Fe3RhN (Pm-3m): matching a target volume per atom through the biaxial strain in the (001) plane

We searched for the biaxial strain in the (001) plane at which Fe3RhN (Pm-3m) had a volume per atom of 10.91 Å³, allowing a deviation of 0.01 Å³. All runs used PBEsol in VASP. We restricted ourselves to -0.5, 0, +0.5 and +1 %, because no calculations could be carried out at any other setting.

At 0 %, the first calculation gave 10.76 Å³.

At this point the value was too low. We knew that stretching a crystal usually gives it more volume, so we chose +0.5 % as the next setting, on the side that this pointed to. It gave 10.84 Å³.

A linear estimate from the last two runs put the target near +0.94 %. We used +1 %, the closest setting we could take, and obtained 10.91 Å³.

Since this was close enough to the target of 10.91 Å³, no further runs were needed.